Finding the thickness of a film with (100) faces that gives NaAg2SbS4 (I-42m) the wanted electron affinity

Task: find the thickness of a film with (100) faces at which the electron affinity of NaAg2SbS4 (I-42m) reaches 4.77 eV, within 0.03 eV. Each trial is an LDA calculation in VASP. For this exercise, the available settings are limited to 6.1, 9.1, 12.1 and 15.2 Å.

We start at 12.1 Å and obtain 4.65 eV. Next, to find out which way to move from a value that is too low, we run at 6.1 Å: 4.07 eV. Since the last step went the wrong way, we go to 15.2 Å instead and obtain 4.76 eV. The target of 4.77 eV is now met within the tolerance, and the search is complete.